## Searching crystals that contain nickel for a chosen mean nearest-neighbour distance

In this example, the question is which of 11 crystals that contain nickel has a mean nearest-neighbour distance of 2.1110 Å, within 0.0100 Å. We calculate the mean nearest-neighbour distance for one candidate at a time, using SevenNet-l3i5 in SevenNet. Before starting, here is the mean atomic mass of each candidate, which is already known.

```
candidate                mean atomic mass (u)
Mn3Ni3AsP2 (P-6)                           53
Al3NiPt (P3m1)                             67
Ni2HgSi (P4/mmm)                           87
CoNi3Si3Ge (Pm)                            49
Zr2HfAl3Ni3 (Amm2)                         69
V2CoNiSiGe (I2_12_12_1)                    53
Ni3RuSi4 (Pm)                              49
NaNiO2 (R-3m)                              28
CrNiPdPt (P2/m)                           103
MnFe3CoNi3 (Pmm2)                          57
Ni2RuSn (Heusler)                          84
```

Here a trend helps: among crystals that contain nickel, a higher mean atomic mass mostly goes with a larger mean nearest-neighbour distance, according to earlier results. This guides which candidate to try next.

We begin with MnFe3CoNi3. Its calculated mean nearest-neighbour distance is 2.4004 Å. Because the result is too high, we choose NaNiO2, whose mean atomic mass of 28 u is lower. Its result is 2.1060 Å. That value is close enough to the target of 2.1110 Å, and this crystal is the one the search was after. It took two runs.